We want the density of Ga4TeSeS2 (P3m1) to come to 4.88 g/cm³, give or take 0.02 g/cm³, by changing the biaxial strain in the (0001) plane. Each run is a calculation with PET-MAD-S 1.6+D3(BJ) in UPET 0.3.1. Only the following settings are available for runs: -3, -2, -1 and 0 %.

At 0 %, the starting point, the result is 4.71 g/cm³. Our current result is too low. We know that stretching a crystal usually lowers its density, and this tells us to move to -1 %. There the value is 4.78 g/cm³. A straight line through the last two runs reaches the target at about -2.4 %. The nearest available setting is -2 %, which gives 4.85 g/cm³. We moved in the right direction, but not far enough. The next run, at -3 %, gives 4.93 g/cm³. We are left with two neighbouring settings, -3 % and -2 %, whose results bracket the target of 4.88 g/cm³ without either falling within the tolerance. The closer result belongs to -2 %: 4.85 g/cm³. A straight line through both results meets the target at about -2.4 %.